To find the biaxial strain in the (11-20) plane at which Zr2TaNbN4 (P-6m2) attains a volume per atom of 11.28 Å³, within 0.02 Å³, we performed a series of PBEsol calculations with CP2K. Since runs are possible only at -0.75, 0, +0.75 and +1.5 %, the answer is restricted to these values.

The search started from 0 %, which gives a value of 11.05 Å³. It is known that stretching a crystal usually gives it more volume. As the current result was too low, this pointed to +0.75 % as the next setting, and the run there gave 11.16 Å³.

The straight line defined by the last two results crosses the target at approximately +1.57 %, so the next run was made at +1.5 %, the nearest available setting. It yields 11.28 Å³. This value lies within the tolerance, so the search was complete after three runs.

For completeness, every run discussed in this section is collected in the following table, arranged in the order in which it was carried out.

| strain (%) | volume per atom (Å³) |
|---|---|
| 0 | 11.05 |
| 0.75 | 11.16 |
| 1.5 | 11.28 |